Finding a given shear modulus among crystals that contain oxygen

Calculations with TPSS in VASP are used, one candidate at a time, to find which of 9 crystals that contain oxygen reaches a shear modulus of 89.86 GPa, allowing 3.00 GPa.

Earlier calculations give the volume per atom of each candidate, as listed in the table below.

```
candidate         structure  volume per atom (Å³)
TiSiO4                 Cmmm                   9.3
MgO               rock salt                   9.5
PbZrO3     cubic perovskite                  14.4
SiGeO4                 Cmmm                   8.8
MgO                P6_3/mmc                  11.2
SnPbO3     cubic perovskite                  13.6
HfPbO3     cubic perovskite                  14.1
PbTiO3     cubic perovskite                  12.2
WO3               ReO3 type                  14.1
```

Earlier results for crystals that contain oxygen point to a tendency for the shear modulus to be lower when the volume per atom is larger, and the search makes use of this. The search opens with PbTiO3, for which the result is 101.74 GPa. Since the result lies above the target, the next candidate should have a larger volume per atom. The crystal SnPbO3, with 13.6 Å³, gives 87.93 GPa. With this the result falls inside the tolerance, which identifies the crystal that was looked for.